To find the share of Br replaced by I that brings the volume per atom of CaBr2 (Pnnm) to 32.4 Å³ (within 0.4 Å³), a series of PBEsol calculations was run in CP2K. Only the following settings can be checked: 0, 12.5, 62.5, 75 and 100 %.

At 62.5 %, the starting point, the result is 37.4 Å³. Too high. With only one point the direction is unclear, so 75 % was tried next, giving 38.3 Å³. Reversing direction to 12.5 % yields 33.1 Å³. Drawing a straight line through the last two results puts the target near 4 %. At 0 %, the nearest setting available, the result is 32.1 Å³. That is within tolerance of the target, so the search stops here.